The biaxial strain in the (111) plane is sought at which ZnS (zinc blende) has a mean nearest-neighbour distance of 2.309 Å (tolerance 0.001 Å). Runs are done with PBEsol in GPAW 26.7.0. The search is confined to -1, -0.5, 0, +0.5 and +1 %, since runs are possible at these settings only.

A first run at 0 % gives a value of 2.319 Å. Status: the value is too high. It is known that stretching a crystal usually moves its atoms apart. Setting -1 % lies on the side this indicates, and its result is 2.307 Å. The target lies between the results at -1 % and 0 %. The next run, at -0.5 %, gives 2.313 Å. Outcome: no setting found. The results for the neighbouring settings -1 % and -0.5 % enclose the target, 2.309 Å, but each lies outside the tolerance. Of the two, -1 % comes closest with 2.307 Å, and interpolating linearly gives the target at roughly -0.83 %.